This search looks for a crystal with a band gap of 2.3 eV, within 0.1 eV, among 9 crystals of space group P1. Each candidate is calculated separately with PBE as implemented in VASP.

The candidates and their mean nearest-neighbour distance, known from earlier calculations, are as follows.

```
candidate	mean nearest-neighbour distance (Å)
Cs4NaLi3Si2O8	2.024
RbKIn2B2P4H2O18	1.577
HfSiGe2N4O2	1.768
ZrSi4GeN8	1.770
Si2GeSn3Se12	2.410
AlGa2InSb4	2.714
Al3Ga3AsP5	2.389
Zn4SiGe2SnN8	1.895
ScAl2Ga2N5	2.054
```

Within crystals of space group P1, earlier results associate a larger mean nearest-neighbour distance mostly with a smaller band gap, which guides the choice.

The first calculation, for HfSiGe2N4O2, gives 2.9 eV. With the value too high, the next choice is Zn4SiGe2SnN8, whose mean nearest-neighbour distance of 1.895 Å is larger. The calculation gives 1.5 eV. A linear estimate from the last two results puts the target near a mean nearest-neighbour distance of 1.822 Å. The nearest remaining candidate is ZrSi4GeN8 (1.770 Å), which yields 2.3 eV. The value is within the tolerance of the target, so this is the crystal that was looked for, and three runs were needed.